The aim was a lattice parameter a of 2.897 Å for TaInO2 (R-3m), within 0.006 Å, by varying the pressure. Calculations used PBEsol in VASP. Only 0, 5, 10 and 15 GPa are available as settings for the runs.

The run at 0 GPa gives 2.995 Å. The current result is too high. Because pressure usually shortens the lattice parameters, the search moved to 5 GPa, which gave 2.936 Å. A straight line through the last two runs reaches the target at about 8.3 GPa. The nearest available setting is 10 GPa, which gives 2.895 Å. This lies within the tolerance, which ends the search after three runs.

The table below lists all runs in the order in which they were made.

```
pressure (GPa)  a (Å)
0               2.995
5               2.936
10              2.895
```